To find a density of 5.7 g/cm³, within 0.3 g/cm³, among 12 crystals of space group I4mm, I ran PBE calculations in VASP 6.6.1 for one candidate after another.

Below, the candidates are listed with their mean atomic mass, known in advance.

| candidate | mean atomic mass (u) |
|---|---|
| CaYGaO4 | 38 |
| FeNi3Pt | 85 |
| Ta3Nb4N7 | 72 |
| Ga4BiSb3 | 107 |
| BaNi2SiPb | 98 |
| MgPb2Te2Se | 129 |
| CaLaInO4 | 51 |
| ZrHf2Nb2N5 | 70 |
| TaNbMo | 123 |
| YInBN3 | 43 |
| LaYMgO4 | 45 |
| Zn2FeRu3Pb2 | 113 |

As a guide, earlier results for crystals of space group I4mm suggest that a higher mean atomic mass usually goes with a higher density, and candidates are chosen on that basis. Starting with CaYGaO4, the result is 5.1 g/cm³. Since the result is below the target, I chose a crystal with a higher mean atomic mass, namely LaYMgO4 (45 u), which gave 5.8 g/cm³. This crystal is accordingly the one that was being looked for, and no further candidates need to be examined.